# A crystal with the wanted minimum direct gap among crystals that contain germanium

Here is how I searched 11 crystals that contain germanium for a minimum direct gap of 0.58 eV, within 0.10 eV. The runs used LDA in SIESTA, one candidate at a time. Below is what earlier calculations give for the mean nearest-neighbour distance of each candidate.

```
candidate,structure,mean nearest-neighbour distance (Å)
ScAuGe,half-Heusler,2.662
SrGaGeH,P3m1,2.099
LiGeBS4,I-4,2.038
ScGeSe2I,I-4m2,2.652
LiGe2N3,Cmc2_1,1.864
MgGeAs2,I-42d,2.482
GeSiC2,P-4m2,1.910
Ti2SiGeO8,I-4m2,1.728
GeSb2Te4,R3m,2.974
ZrPtGe,half-Heusler,2.642
GeO2,P3_121,1.760
```

Among crystals that contain germanium, a larger mean nearest-neighbour distance mostly goes with a smaller minimum direct gap. That guides the choice here. GeSiC2 came first, with a result of 1.86 eV. The value was too high, so the next candidate needed a larger mean nearest-neighbour distance. MgGeAs2 has 2.482 Å. Its result was 0.60 eV. That matches 0.58 eV within the tolerance. This is the one. It took two runs.